**The formation energy of crystals that contain cadmium and the search for a target value**

This search looked for a crystal among 11 crystals that contain cadmium with a formation energy of −2.464 eV/atom, within 0.090 eV/atom. The formation energy was computed one candidate at a time, with r2SCAN in VASP. From earlier calculations, the volume per atom of every candidate was already known. These values are listed below.

| candidate | structure | volume per atom (Å³) |
|---|---|---|
| Al2Cd | I4/mmm | 18.2 |
| ZnCdSi2As4 | I-4 | 22.7 |
| Sc4ZnCdO8 | F-43m | 12.6 |
| CdAu2GeSe4 | Amm2 | 26.4 |
| Na2CdSiO4 | C222_1 | 14.1 |
| La3CdHg2 | P-3m1 | 29.8 |
| CdF2 | rutile | 15.4 |
| TiCd2SnO6 | R3 | 12.5 |
| Zn3Cd2SeS4 | Cm | 22.4 |
| ScAlCd4O7 | P6_3/mmc | 13.9 |
| KCdP | P4/nmm | 25.8 |

For crystals that contain cadmium, earlier results had shown that a larger volume per atom mostly went with a higher formation energy. The next candidate was chosen with this in mind.

The first calculation was for KCdP, and the result was −0.470 eV/atom.

Since the result was above the target, I moved to a smaller volume per atom and took CdF2 (15.4 Å³). This gave −2.442 eV/atom.

This identified the crystal that had been sought, so no more candidates were checked.